At what pressure does the volume per atom of Cu2ZnSnS4 (I-4) come to 18.438 Å³, within a tolerance of 0.100 Å³? Calculations with HSE06 in VASP are used to find out. For this question the available runs cover 0, 4, 8 and 16 GPa only.

Starting at 0 GPa, the calculation gives 20.163 Å³. Given that pressure lowers the volume per atom, a result that is too high calls for a move toward 4 GPa. The run there gives 19.189 Å³.

By a linear estimate from the last two runs, the target should lie near 7.1 GPa. Using the closest available setting, 8 GPa, gives 18.427 Å³. With this the result falls inside the tolerance, so no further runs are needed.